The aim is to find the share of Se replaced by S at which Sb2Se3 (Pnma) has a band gap of 0.662 eV, to within 0.020 eV. Each run uses LDA in CP2K. Prior to the calculations, each structure was relaxed using PBE+D3(BJ). Only the settings 0, 33.3, 66.7, 91.7 and 100 % can be computed.

Run one is made at 33.3 % and gives 0.800 eV. The result lies above the target. To learn which way to move, a second run is made at 66.7 %. It gives 0.832 eV.

The change was in the wrong direction. A run at 0 %, on the other side, gives 0.669 eV. The target was 0.662 eV. This result is within the tolerance, so no further run is needed.

Below, the same runs appear in tabular form, earliest first.

```
share replaced (%),band gap (eV)
33.3,0.800
66.7,0.832
0,0.669
```